At which biaxial strain in the (001) plane does the in-plane stress of PdPtSiGe (Pm) reach 2.2 GPa, within 0.4 GPa? Calculations with PET-OMAD-S in UPET are used to find it. The choice of setting is restricted to -2, -1, +1 and +2 %.

Run 1, at -1 %: -2.2 GPa.

Value too low. The correction follows from the fact that more stretching needs more tensile stress, so +1 % is run next and gives 2.1 GPa. That meets the target of 2.2 GPa. Search complete.